Calculations with r2SCAN in VASP, one candidate at a time, are used to find which of 11 crystals of space group P4/mmm has a formation energy of -0.40 eV/atom, within 0.09 eV/atom.

Earlier calculations give the mean nearest-neighbour distance of each candidate, listed in the table below.

<table>
<tr><th>candidate</th><th>mean nearest-neighbour distance (Å)</th></tr>
<tr><td>CsPbIF2</td><td>2.8631</td></tr>
<tr><td>BaSr2PbO</td><td>2.8599</td></tr>
<tr><td>ZrNb2N3</td><td>2.2115</td></tr>
<tr><td>BaTaAsO2</td><td>2.3645</td></tr>
<tr><td>Li3La</td><td>3.2026</td></tr>
<tr><td>In4NiPd</td><td>2.7001</td></tr>
<tr><td>Al5PtW2</td><td>2.7129</td></tr>
<tr><td>Sr2ZrTiO6</td><td>2.1511</td></tr>
<tr><td>NiRuSi2</td><td>2.4548</td></tr>
<tr><td>NaTaSO2</td><td>2.2288</td></tr>
<tr><td>AlCu2W</td><td>2.5496</td></tr>
</table>

Earlier calculations on crystals of space group P4/mmm show that the formation energy mostly increases with the mean nearest-neighbour distance. This rule, which we apply only to crystals of space group P4/mmm, guides the choice.

Starting with AlCu2W, we find a formation energy of 0.04 eV/atom. Too high. We therefore choose NiRuSi2, whose mean nearest-neighbour distance is smaller (2.4548 Å), and find -0.43 eV/atom. Since this crystal meets the target, the search is finished after two runs.